This search finds the pressure that gives CaSn2PbO6 (Amm2) a band gap of 1.559 eV, within 0.010 eV. Each run is a PBE calculation in CP2K. Calculations are available only at 0, 2, 4 and 8 GPa.

A first calculation at 4 GPa returns 1.490 eV. One run cannot show the direction for a value below the target. A run at 0 GPa is added and gives 1.362 eV. The linear estimate from the last two runs is about 6.2 GPa. The closest setting available is 8 GPa, which gives 1.562 eV. This is within the tolerance, so the search ends.

The complete list of runs, in the sequence they were carried out, is given here.

```
pressure (GPa)  band gap (eV)
4                       1.490
0                       1.362
8                       1.562
```